At which biaxial strain in the (10-10) plane does the density of Ta2Zn4O9 (P-3c1) reach 7.77 g/cm³, within 0.01 g/cm³? We answer this with LDA calculations in VASP. We can run the calculations only at 0, +1, +2 and +3 %.

We start at 0 % and get 8.01 g/cm³. The current value is too high. Physics tells us that stretching a crystal usually lowers its density. On that basis we pick +2 % next and get 7.85 g/cm³. From the last two runs, a linear estimate gives about +3.0 %. The nearest setting we can use is +3 %, and it gives 7.77 g/cm³. With this result inside the tolerance, the search is complete.

The table gives the full list of runs in the order in which they were made.

\begin{tabular}{lr}
\hline
strain (\%) & density (g/cm³) \\
\hline
0 & 8.01 \\
2 & 7.85 \\
3 & 7.77 \\
\hline
\end{tabular}